An effective hole mass of 0.31 mₑ, within 0.02 mₑ, is looked for among 11 crystals of space group P3m1. Candidates are calculated singly with WC in Quantum ESPRESSO 7.5. The calculations were done on structures that had previously been relaxed with PBEsol. The minimum direct gap of each candidate, known from earlier calculations, is listed in the table below.

| candidate | minimum direct gap (eV) |
|---|---|
| GaIn2P3 | 0.474 |
| LuYO3 | 4.427 |
| Ge2PbC3 | 0.692 |
| ZnCd2SeS2 | 0.538 |
| B3P2N | 0.999 |
| LaScO3 | 3.781 |
| YGa4InN6 | 0.713 |
| Al5GaN6 | 3.361 |
| MgCdTe2 | 1.270 |
| MgZn5Te6 | 1.250 |
| GaBN2 | 3.307 |

Previous calculations on crystals of space group P3m1 mostly show a larger effective hole mass for those with a larger minimum direct gap. The search was guided accordingly.

A first calculation for GaBN2 yields 0.71 mₑ. The value lies above the target, and a candidate with a smaller minimum direct gap is taken: MgCdTe2 (1.270 eV), which gives 0.29 mₑ. This crystal is therefore the one that was sought, and the search ends after two runs.